**The volume per atom of Cd2TeSe (P3m1) as a function of share of Se replaced by S**

To pin down the share of Se replaced by S at which Cd2TeSe (P3m1) had a volume per atom of 30.71 Å³, within 0.08 Å³, a series of Stillinger-Weber runs was made in LAMMPS. Only a fixed set of settings was available for the simulations: 0, 25, 50, 75 and 100 %.

Starting at 25 %, the calculation returned 30.33 Å³. The first value was too low. Without knowing which way to move, we ran a second calculation at 50 %, which gave 29.93 Å³.

Drawing a straight line through the two latest results suggested about 1 %. The nearest setting, 0 %, gave 30.73 Å³. This result fell within the tolerance, so no further runs were needed. In all, the search took three runs.